Using PBE in the unnamed plane-wave code, we calculate the width of the top valence band of SrBr2 (anatase) at several settings of the isotropic strain, looking for the one that gives 0.24 eV within 0.01 eV. Runs are available at 0, +0.82, +2.32 and +4.21 % and at no other settings.

Our starting point is +0.82 %, which gives 0.28 eV. We are above the target, so we need a second point to see the trend. At +2.32 % we get 0.23 eV. That is within the tolerance, and no further runs are needed.